### Finding the strain along [001] under uniaxial stress that gives ZnSe (zinc blende) its desired basal-plane lattice thermal conductivity at 300 K

Calculations with PET-OMat-S, performed in UPET 0.3.1, are used to locate the strain along [001] under uniaxial stress at which ZnSe (zinc blende) has a basal-plane lattice thermal conductivity at 300 K of 15.72 W/(m K), within 0.06 W/(m K). Within this study, a crystal can be computed at -2, -1, +1 and +2 % only.

An initial run is made at +2 %, and it gives 14.52 W/(m K).

With the extreme setting of the first run giving too low a result, every remaining candidate lay on a single side of it. Of these, -1 % was tried next, and the calculation returned 15.68 W/(m K). The value is acceptably close to 15.72 W/(m K), and no further runs are required.